# Locating a target band gap for LuAl2BiO6 (Fm-3m) by varying the pressure

For LuAl2BiO6 (Fm-3m), the aim is a band gap of 2.20 eV, within 0.01 eV, and the quantity to be varied is the pressure. The calculations were carried out at the PBE level in CP2K 2026.2. Calculations are, however, available only at 0, 3, 6 and 9 GPa, so the answer must be drawn from these settings alone.

Starting at 6 GPa, one obtains 2.15 eV. The result lies below the target, but one run cannot indicate the direction to move. A second run at 3 GPa gives 2.10 eV. A straight line through the last two runs reaches the target at about 9.0 GPa. The nearest available setting is 9 GPa, which gives 2.21 eV. This agrees with the target of 2.20 eV to within the tolerance, and the search ends after three runs.